We want to find, among 8 crystals with the zinc-blende structure, one with a Debye temperature of 170 K give or take 10 K. Each candidate is calculated in turn using SevenNet 0.13.0 with SevenNet-l3i5.

For every candidate the mean atomic mass is known in advance, as shown here.

| candidate | mean atomic mass (u) |
|---|---|
| AlAs | 51.0 |
| AlP | 29.0 |
| AlSb | 74.4 |
| GaP | 50.3 |
| GaN | 41.9 |
| SiGe | 50.4 |
| CdSe | 95.7 |
| AlN | 20.5 |

Earlier results for crystals with the zinc-blende structure show that those with a higher mean atomic mass mostly have a lower Debye temperature. This guides which candidate to try next.

The first candidate is GaP, and its Debye temperature comes out at 373 K.

Above target. Going to a higher mean atomic mass, we calculate AlSb (74.4 u) and get 214 K.

That is too high, so we move to a crystal with a higher mean atomic mass: CdSe, at 95.7 u. It gives 174 K.

This crystal meets the target within the tolerance. The search took three runs in total.